The goal is a density of states near the Fermi level of 0.59 states/eV per atom for Sc2VN3 (P-3m1), with a tolerance of 0.01 states/eV per atom. We vary the thickness of a film with (10-10) faces and calculate each case with PBE in VASP. The available settings are limited to 5.3, 8, 10.7 and 13.3 Å. Other settings cannot be computed.

At 8 Å, the starting point, the value comes out as 0.46 states/eV per atom.

That is too low. One run does not show which way to go, so a second run follows at 13.3 Å. It gives 0.41 states/eV per atom.

That step took us away from the target. We turn around and try 5.3 Å, obtaining 0.59 states/eV per atom.

The result lies within the tolerance, so no further runs are needed.

All runs mentioned above are shown in the table below. Their order follows the order of the work.

| thickness (Å) | DOS within 0.2 eV of the Fermi level (states/eV per atom) |
|---|---|
| 8 | 0.46 |
| 13.3 | 0.41 |
| 5.3 | 0.59 |